**Setting the Fermi velocity of PtSe2 (CdI2 type) through the choice of biaxial strain in the (0001) plane**

The aim is the biaxial strain in the (0001) plane that brings the Fermi velocity of PtSe2 (CdI2 type) to 4.80 ×10⁵ m/s, within 0.01 ×10⁵ m/s. Calculations with r2SCAN in GPAW answer this. Prior to these calculations, the structures were relaxed with PBE+D3(BJ). Computations were restricted to 0, +0.8, +1.6 and +2.4 %.

Starting at 0 %, the result is 4.65 ×10⁵ m/s. The first run used an extreme setting and gave a value below the target, so only settings on one side remain. The next is +0.8 %, which gives 4.72 ×10⁵ m/s. From a straight line through the last two results, the target lies at about +1.71 %. We run at +1.6 %, the nearest setting available, and obtain 4.77 ×10⁵ m/s. A linear estimate from the last two runs puts the target at about +2.08 %. The nearest setting available is +2.4 %, which gives 4.80 ×10⁵ m/s. At +2.4 %, the result of 4.80 ×10⁵ m/s meets the target. The search took four runs.

The runs described above are summarized in the following table, in order of execution.

```
strain (%),mean Fermi velocity (×10⁵ m/s)
0,4.65
0.8,4.72
1.6,4.77
2.4,4.80
```